Among 16 crystals of space group I4/mmm, a crystal with a Young's modulus of 148.81 GPa, within 5.00 GPa, is sought. The candidates are calculated individually with MEAM in LAMMPS.

For each candidate, the mean nearest-neighbour distance has already been calculated. These values are as follows.

| candidate | mean nearest-neighbour distance (Å) |
|---|---|
| FePd3 | 2.71 |
| Ni8W | 2.50 |
| Ni2Pd | 2.54 |
| Ni5Pd3 | 2.61 |
| V4Pd5 | 2.70 |
| FeCo8 | 2.47 |
| Co2Ni | 2.49 |
| Mn2FeCoNi12 | 2.50 |
| Fe2Ni | 2.52 |
| Fe4Ni | 2.47 |
| FeCo2Ni2 | 2.49 |
| CoNi3 | 2.50 |
| Co4Pd | 2.52 |
| V8Pt | 2.62 |
| FeNi2 | 2.47 |
| AlPd8 | 2.67 |

Among crystals of space group I4/mmm, a larger mean nearest-neighbour distance has in earlier results mostly gone together with a lower Young's modulus. The search makes use of this tendency.

Calculation begins with FePd3, which gives 124.95 GPa. Since the value falls short of the target, the next candidate has a smaller mean nearest-neighbour distance. This is V4Pd5 (2.70 Å), which yields 151.14 GPa. This is the crystal that was sought, and the search ends here.